Which pressure gives SnGeSiC (Pmm2) a lattice parameter a of 3.116 Å, within 0.007 Å? This is found by calculation, with r2SCAN in VASP 6.6.1. The available settings are 0, 4, 8, 12 and 16 GPa, and no others.

The search begins at 0 GPa, which gives 3.255 Å. So far the result is too high. It is known that pressure usually shortens the lattice parameters. The search therefore moves to 8 GPa, which gives 3.178 Å. Drawing a straight line through the last two results puts the target near 14.4 GPa. At 16 GPa, the nearest available, the value is 3.114 Å. That meets the target of 3.116 Å within the tolerance, so no further runs are needed.